The strain normal to the plane of AlGaInP3 (Imm2) as a function of biaxial strain in the (001) plane

This brief looks for the biaxial strain in the (001) plane at which AlGaInP3 (Imm2) has a strain normal to the plane of -1.947 %, to within 0.200 %. The calculations use PBE and are run with VASP. For reference, the available settings are -2, -1, +1 and +2 %, and no others.

The first run, at -2 %, gives 1.892 %. The value so far is too high. Since a crystal that is stretched in a plane usually gets thinner across it, the next run moves to -1 %, which gives 0.953 %. From the last two runs, a linear estimate gives roughly +2.1 %. The next run is at +2 %, the nearest available setting, with a result of -1.952 %. This lies within the tolerance, so the search ends after three runs.